I want to find, among 11 crystals of three elements, one with a maximum zone-centre phonon frequency without LO shift of 3118.7 cm⁻¹, within 20.0 cm⁻¹. I compute the candidates one after another with PBE in VASP. The table below lists the mean nearest-neighbour distance of each candidate, taken from earlier calculations.

| candidate | mean nearest-neighbour distance (Å) |
|---|---|
| AlBi3N4 (P-43m) | 2.12 |
| Na3LiCl4 (P-43m) | 2.53 |
| ScInN2 (P-4m2) | 2.13 |
| RuBiO3 (R3c) | 2.13 |
| Al3InN4 (P3m1) | 1.92 |
| Ag2HN (R3m) | 1.66 |
| NiSiGe (half-Heusler) | 2.43 |
| RbPbI3 (cubic perovskite) | 3.46 |
| WMoN2 (P-3m1) | 2.19 |
| NbWMo2 (Heusler) | 2.77 |
| Si3Pb2C5 (C2) | 1.97 |

Among crystals of three elements, a larger mean nearest-neighbour distance has mostly gone with a lower maximum zone-centre phonon frequency without LO shift in earlier results. I let this guide my choice.

1. Run 1: Al3InN4, with a maximum zone-centre phonon frequency without LO shift of 793.4 cm⁻¹.
2. The last value is too low. I continue with Ag2HN, whose mean nearest-neighbour distance of 1.66 Å is smaller, and get 3121.8 cm⁻¹.

This is the crystal sought. The search is complete.